### Adjusting pressure to reach a target minimum direct gap for Cs2TiCu2Se4 (P4_2/mcm)

Goal: a minimum direct gap of 1.581 eV for Cs2TiCu2Se4 (P4_2/mcm), within 0.005 eV, by adjusting the pressure. All runs use PBEsol in GPAW. The workflow only runs at a fixed set of settings, so I can choose among 0, 0.5, 1, 1.5 and 2 GPa and no other values.

The first run, at 0.5 GPa, gives 1.558 eV. That is too low, and one run does not tell me which way to go, so I make a second run at 1 GPa. It gives 1.534 eV. The straight line through the last two results crosses the target at about 0.02 GPa. At the nearest setting, 0 GPa, I get 1.582 eV. This result is close enough to the target of 1.581 eV, and I end the search after three runs.